Young's modulus among crystals that contain antimony

Here the candidates are 10 crystals that contain antimony, and the target is a Young's modulus of 65 GPa within 7 GPa. We compute it with PET-MAD-S 1.6 in UPET for one crystal at a time.

Earlier calculations give the mean nearest-neighbour distance of each candidate, as listed in the table below.

```json
[
  {"candidate": "GaAlSb2", "structure": "P3m1", "mean nearest-neighbour distance (Å)": 2.666},
  {"candidate": "SbO2", "structure": "fluorite", "mean nearest-neighbour distance (Å)": 2.285},
  {"candidate": "Al8Sb4As3P", "structure": "I-4m2", "mean nearest-neighbour distance (Å)": 2.514},
  {"candidate": "La2CuPdSb4", "structure": "P-4m2", "mean nearest-neighbour distance (Å)": 2.951},
  {"candidate": "Al2In8SbAs3P6", "structure": "Pm", "mean nearest-neighbour distance (Å)": 2.538},
  {"candidate": "LiTa2SbN4", "structure": "I-4m2", "mean nearest-neighbour distance (Å)": 2.202},
  {"candidate": "Al3In3Sb5As", "structure": "P3m1", "mean nearest-neighbour distance (Å)": 2.689},
  {"candidate": "Ga4CdSb4Se", "structure": "R3m", "mean nearest-neighbour distance (Å)": 2.619},
  {"candidate": "AlGa2SbP2", "structure": "Imm2", "mean nearest-neighbour distance (Å)": 2.430},
  {"candidate": "Al12Sb3As8P", "structure": "Cm", "mean nearest-neighbour distance (Å)": 2.473}
]
```

Earlier results for crystals that contain antimony show that those with a larger mean nearest-neighbour distance mostly have a lower Young's modulus. We use this to decide which candidate to try next.

For LiTa2SbN4, the first crystal we calculate, the Young's modulus is 246 GPa. That is too high, so the next candidate has a larger mean nearest-neighbour distance: Al3In3Sb5As, with 2.689 Å. It gives 62 GPa. We have found the crystal we were looking for, after two runs.